The search seeks, among 13 gallium-doped crystals, one with a substitution energy of 2.041 eV to within 0.100 eV, calculating each candidate in turn with PBE in VASP.

Earlier calculations provide the change in volume per atom for every candidate, as shown below.

| candidate | crystal structure | defect | change in volume (%) |
|---|---|---|---|
| Mg2SiGeO6 | R3 | Ga-doped, cell of 40 atoms | 0.6 |
| AlIn2As3 | I-4m2 | Ga-doped, cell of 30 atoms | 0.2 |
| Al5CoAg2 | P-3m1 | Ga-doped, cell of 32 atoms | 0.2 |
| NaAu2 | cubic Laves | Ga-doped, cell of 24 atoms | -0.8 |
| Zr4AlCdC2 | P-6m2 | Ga-doped, −0.75% biaxial strain in the (0001) plane, cell of 32 atoms | -0.3 |
| BaMgMnO3 | Imm2 | Ga-doped, cell of 36 atoms | 0.6 |
| SiGeO4 | P-42_1m | Ga-doped, cell of 24 atoms | 1.1 |
| Cu3Pt | Cu3Au type | Ga-doped, cell of 32 atoms | 0.6 |
| LiPdPt6 | P4/mmm | Ga-doped, cell of 32 atoms | 0.6 |
| Li2Al3AgO6 | C2/m | Ga-doped, cell of 36 atoms | 1.2 |
| Sc2AlInN4 | C2/m | Ga-doped, cell of 32 atoms | 0.7 |
| Al3Pd2 | P-3m1 | Ga-doped, cell of 30 atoms | 0.2 |
| HfTiSi2C4 | P3m1 | Ga-doped, cell of 32 atoms | 1.3 |

The choice is guided by earlier results for gallium-doped crystals, in which the substitution energy is mostly higher where the change in volume per atom is larger. For Ga-doped Al5CoAg2, the first candidate, the substitution energy comes out as 0.079 eV. To raise the result, Ga-doped SiGeO4, with a larger change in volume per atom of 1.1 %, is calculated next: 1.009 eV. Since the value is too low, Ga-doped HfTiSi2C4 follows, with its larger change in volume per atom of 1.3 %. The result is 1.946 eV. This crystal is therefore the one sought, and the search ends.